The task is to find, among 8 crystals of space group R3m, a crystal whose band gap is 2.2 eV to within 0.1 eV. Each candidate is calculated separately using FLEUR with LDA. All structures were relaxed beforehand with HSE06+D3, and I kept them fixed for the calculations reported here. The mean atomic mass of each candidate is already known and is listed below.

<table>
<tr><th>candidate</th><th>mean atomic mass (u)</th></tr>
<tr><td>Bi2Te3</td><td>160.15</td></tr>
<tr><td>MoS2</td><td>53.36</td></tr>
<tr><td>WS2</td><td>82.65</td></tr>
<tr><td>MoSe2</td><td>84.63</td></tr>
<tr><td>InBiS3</td><td>84.00</td></tr>
<tr><td>InSe</td><td>96.90</td></tr>
<tr><td>MoH3F3</td><td>22.28</td></tr>
<tr><td>InBiSe3</td><td>112.14</td></tr>
</table>

Earlier results for crystals of space group R3m indicate that the band gap tends to be smaller when the mean atomic mass is higher, so I chose candidates with this in mind. First I calculated InBiS3, and the band gap is 1.1 eV. The value is below the target. I therefore chose MoH3F3, with its lower mean atomic mass of 22.28 u, and got 2.2 eV. This meets the target: MoH3F3 gives 2.2 eV, after two runs in total.